Which strain along [110] under uniaxial stress gives K2SeBr6 (Fm-3m) the transverse strain we want?

At which strain along [110] under uniaxial stress does the transverse strain of K2SeBr6 (Fm-3m) reach 0.58 %, within 0.06 %? I answer this with LDA calculations in VASP. Keep in mind that the calculations cover just -2, -1, +1 and +2 %. Values in between were not computed.

I begin with -1 %, which yields 0.29 %. The value so far is too low. Since a crystal that is stretched in one direction usually shrinks across it, I know which side to search on, and I try -2 % next. It gives 0.59 %. That is close enough to 0.58 %, and the search ends.